The aim was to find the biaxial strain in the (001) plane at which the density of states near the Fermi level of AlFeCo2 (Heusler) reached 0.60 states/eV per atom, within 0.01 states/eV per atom. Each run was an LDA calculation in VASP. No runs were possible at settings other than -3, -2, -1 and 0 %.

At 0 %, the first result was 0.47 states/eV per atom. Because the first run had already used an extreme setting and its value was too low, the search could only move in one direction. The next run used −2 %, which gave 0.61 states/eV per atom.

That value was close enough to 0.60 states/eV per atom, and the search stopped there, having taken two runs. An interpolation between the results placed exactly 0.60 states/eV per atom at about −1.86 %.